# Which thickness of a hydrogen-capped film with (11-20) faces gives SiGe (wurtzite) the wanted band gap

Question: which thickness of a hydrogen-capped film with (11-20) faces brings the band gap of SiGe (wurtzite) to 1.7 eV, within 0.1 eV? Method: LDA in SIESTA. The geometries used here come from an earlier relaxation with r2SCAN. Only 5.9, 7.9, 9.9 and 11.9 Å can be used as settings.

At 5.9 Å, the first result is 2.2 eV.

The search began at the end of the range. That first value was too high. So the remaining settings all lie on one side. Next comes 9.9 Å, which gives 1.3 eV.

The target is bracketed by 5.9 Å and 9.9 Å. A run at 7.9 Å, inside that range, gives 1.7 eV.

That is within the allowed distance from 1.7 eV. The search is complete.